# Matching a target Fermi velocity within crystals of three elements

This section identifies a crystal among 15 crystals of three elements whose Fermi velocity equals 5.5 ×10⁵ m/s within 0.2 ×10⁵ m/s. Each candidate is calculated in turn with PBEsol in Quantum ESPRESSO 7.5. The table below gives the mean nearest-neighbour distance of every candidate from earlier calculations.

```
candidate          mean nearest-neighbour distance (Å)
Ni2HN (P-4m2)                                   1.7273
CoNiCu (P3m1)                                   2.4334
HfFe2W (P4/mmm)                                 2.5949
Fe2NiPt (Pmm2)                                  2.5317
Mn2GaRh (P4/mmm)                                2.5965
Co2WMo (Cmmm)                                   2.6038
AlFe2Mo (Heusler)                               2.5017
Cu2AgSn (P-6m2)                                 2.5146
VMnAs2 (P-3m1)                                  2.4480
BaNiIr2 (R3m)                                   2.6023
ZrSnS2 (R-3m)                                   2.7240
Fe2CoNi (R-3m)                                  2.4781
YPd2Pb (Heusler)                                2.9352
NbVMo (I4mm)                                    2.6648
CuHgO2 (P3m1)                                   1.9863
```

We select candidates using earlier results for crystals of three elements, in which a larger mean nearest-neighbour distance mostly accompanies a higher Fermi velocity.

For HfFe2W, the first candidate, the calculation gives 3.2 ×10⁵ m/s. The value falls short of the target. We therefore choose YPd2Pb, whose mean nearest-neighbour distance is larger at 2.9352 Å, and obtain 5.6 ×10⁵ m/s. This makes it the crystal sought, and the search stops here.